For Al7CoCu4Ir4 (Cmm2), the goal is a volume per atom of 12.75 Å³ within 0.02 Å³, and the biaxial strain in the (100) plane that gives it is sought through LDA calculations in VASP. The available settings were limited to -2.25, -1.5, -0.75 and 0 %.

Starting at 0 %, the calculation gives 12.85 Å³. The value so far is too high. Since stretching a crystal usually gives it more volume, the next setting is -1.5 %, which gives 12.62 Å³.

The last two runs, joined by a straight line, point to about -0.65 %. The run is made at -0.75 %, the nearest available setting, with a result of 12.74 Å³. With this value inside the tolerance, the search stops after three runs.

All runs described above are listed below in the order in which they were made.

```
strain (%),volume per atom (Å³)
0,12.85
-1.5,12.62
-0.75,12.74
```